### Which of the crystals that contain calcium has the minimum direct gap we want

We're looking through 12 crystals that contain calcium for a minimum direct gap of 2.98 eV, with a tolerance of 0.08 eV. The minimum direct gap of each candidate is calculated with PBE in GPAW as we go.

From earlier calculations we already know the volume per atom of each candidate:

```
candidate,volume per atom (Å³)
CaGaSiH (P3m1),17.52
Ca2NF (P-3m1),16.05
Ca5As3H (P6_3/mcm),23.17
CaSe (rock salt),26.51
CaTiSO2 (P4/mmm),15.05
Ca3MgF8 (Cmmm),13.07
CaO2 (I4/mmm),12.80
CaMgTe4 (P2_1/c),32.95
Ca2ScNbO6 (I4/m),12.57
CaTiO3 (Pnma),11.45
CaSn2PbO6 (Amm2),13.93
CaPbO2 (Pmma),16.77
```

Going by earlier results for crystals that contain calcium, those whose volume per atom is larger mostly have a minimum direct gap that is smaller. That steers the next pick.

1. First up is Ca5As3H, at 0.57 eV.
2. This undershoots. The search turns to CaO2, whose volume per atom is smaller at 12.80 Å³. The result is 2.95 eV.

Here we have it: this crystal is the one we wanted.